# Searching crystals of space group P-43m for a target shear modulus

Which of 10 crystals of space group P-43m has a shear modulus of 19.6 GPa, within 2.0 GPa? To find out, we calculate the shear modulus with PBE in VASP 6.6.1 for one candidate after another.

Earlier calculations provide the volume per atom for all candidates. They are collected here.

```
candidate  volume per atom (Å³)
Zn4Te3Se                 27.983
AlIn3As4                 27.936
ZnCd3S4                  24.547
Cd4Te3Se                 34.573
Hf3TiO8                  10.856
Sn3As4                   28.857
Hg4Te3Se                 35.322
Cu3AgCl4                 21.693
Ge3C5                    10.522
Al3BAs4                  20.956
```

We rely on a trend seen in earlier results for crystals of space group P-43m. Those with a larger volume per atom mostly have a lower shear modulus.

We start with Ge3C5. Its shear modulus is 169.8 GPa. The result lies above the target, so the search moves to a larger volume per atom. Hg4Te3Se, at 35.322 Å³, gives 12.4 GPa. Drawing a straight line through the last two results, we expect the target near a volume per atom of 34.188 Å³. Cd4Te3Se, with 34.573 Å³, is the nearest remaining candidate and gives 13.6 GPa. Too low. Moving to a smaller volume per atom, the search takes Zn4Te3Se, at 27.983 Å³, which returns 23.5 GPa. The last two results, joined by a straight line, suggest a volume per atom of about 30.579 Å³. Among those left, Sn3As4 (28.857 Å³) is closest. The result is 20.3 GPa. This crystal is the one the search was for. It took five runs to find it.